Finding the biaxial strain in the (11-20) plane that gives Y3Sc2GaN6 (P3m1) a chosen volume per atom

The aim is to find the biaxial strain in the (11-20) plane giving Y3Sc2GaN6 (P3m1) a volume per atom of 12.673 Å³, accurate to 0.030 Å³. Each run is a PBEsol calculation in VASP. Any answer must be taken from the settings that can actually be run, which are -1.6, -0.8, 0, +0.8 and +1.6 %.

At 0 %, the first value obtained is 12.424 Å³. The current value is too low. It is known that stretching a crystal usually gives it more volume, so +1.6 % is the sensible next step. The run at +1.6 % gives 12.689 Å³. That is close enough to the target of 12.673 Å³, and the search stops after two runs.